The target is a transverse strain of −0.22 % for CdS (zinc blende), with a tolerance of 0.04 %. The strain along [001] under uniaxial stress is varied, and each setting is calculated with PBEsol in Quantum ESPRESSO. Only the values -1, -0.5, +0.5 and +1 % can be sampled in the calculations.

At −0.5 %, the first run gives 0.21 %. The last value was too high. It is known that a crystal that is stretched in one direction usually shrinks across it. This points to +1 % as the next setting. The run gave −0.43 %.

A straight line through the last two runs reaches the target at about +0.51 %. The nearest available setting is +0.5 %, which gives −0.21 %. This is within the tolerance of the target. The search ends here.